Among 13 crystals of space group P4/nmm, we look for one whose density equals 5.108 g/cm³ to within 0.100 g/cm³. The density is calculated with AM05 in SIESTA, one candidate after another. As a guide, the following table gives the known mean atomic mass of each candidate.

```
candidate  mean atomic mass (u)
SnClF                     57.72
KTiBiO4                   51.42
AgMo                     101.91
LaAgSO                    73.71
NaMgBi                    85.42
KLaTiO4                   41.41
CaClF                     31.51
ZrAg                      99.55
TiAg                      77.87
LaCuSO                    62.63
TiCu                      55.71
BaIF                      94.41
ZrCuSi2                   52.73
```

Since earlier results for crystals of space group P4/nmm mostly pair a higher mean atomic mass with a higher density, we can use the mean atomic mass to steer the search among these candidates.

We start with CaClF, whose density comes out as 3.058 g/cm³.

To raise the result, a candidate with a higher mean atomic mass is selected: SnClF (57.72 u), giving 4.925 g/cm³.

If we draw a straight line through the last two results, the target falls at a mean atomic mass of roughly 60.29 u. The closest remaining candidate is LaCuSO, at 62.63 u, which yields 6.338 g/cm³.

So the search comes to an end without finding the crystal. If the guiding rule holds, its mean atomic mass ought to lie between 57.72 u and 62.63 u, and the results gathered so far agree with that, but no candidate we have not yet tried has a mean atomic mass in this range. The closest value we obtained was 4.925 g/cm³, for SnClF.